# Screening crystals that contain gallium for a target formation energy

Calculations with vdW-DF-cx in SIESTA 5.4.2, done for one candidate at a time, are used to find which of 14 crystals that contain gallium has a formation energy of -1.22 eV/atom, within 0.08 eV/atom.

The mean atomic mass, already known, is listed for each candidate below.

| candidate | structure | mean atomic mass (u) |
|---|---|---|
| GaInSe2 | P3m1 | 86 |
| GaCuS2 | R-3m | 49 |
| AlGaCu2O4 | P-3m1 | 36 |
| GaInCu2O4 | P-3m1 | 47 |
| GaCuF4 | R-3m | 35 |
| VGa | P4/mmm | 60 |
| LaGaO3 | cubic perovskite | 51 |
| LaGaGe | I4_1md | 94 |
| GaIn2Sb2As | C2 | 103 |
| ScGaGe2Te5 | P3m1 | 100 |
| GaCuI2Br2 | C2/m | 91 |
| Ga4SiPb | R3m | 86 |
| GaInSb2 | R-3m | 107 |
| GaInBiBr | P6_3mc | 118 |

For crystals that contain gallium, earlier results point to a trend: a higher mean atomic mass mostly comes with a higher formation energy. The choice of candidates follows it.

A first calculation, for GaCuS2, yields a formation energy of -0.43 eV/atom. With the value above the target, GaCuF4 is tried next for its lower mean atomic mass of 35 u. The result is -1.95 eV/atom. A straight line through the last two results puts the target at a mean atomic mass of about 42 u. Of the candidates left, GaInCu2O4 comes nearest (47 u), and it gives -1.26 eV/atom. This is the crystal that was looked for, and the search ends here.